Finding the pressure at which Hf3Nb3C4 (P3m1) reached a chosen lattice parameter a

I wanted to know at which pressure the lattice parameter a of Hf3Nb3C4 (P3m1) would come to 3.13 Å, within 0.01 Å. This was worked out with r2SCAN calculations in VASP. We were able to run the calculations at 0, 4, 8, 12 and 16 GPa and at no other settings.

A first run was made at 0 GPa. It gave 3.22 Å.

At this point the value was too high. From physics, pressure usually shortens the lattice parameters. Following this, 8 GPa was run next and gave 3.17 Å.

The last two runs, joined by a straight line, pointed to about 14.4 GPa. Since the nearest available setting was 16 GPa, the run was made there. It gave 3.13 Å.

The result was within the tolerance, and the search ended here after three runs.